At which pressure does the c-axis Drude plasma energy of Re (hcp) reach 8.922 eV, within 0.010 eV? We answer this with PBEsol calculations in GPAW. The available settings are 0, 2.5, 5, 7.5 and 10 GPa. No other settings can be run.

At 0 GPa, the first run gives 8.845 eV. The first run was at an end of the available range, and the result came out too low. This leaves settings on one side only. The next choice is 2.5 GPa, which gives 8.916 eV. That is close enough to 8.922 eV. No further runs are needed.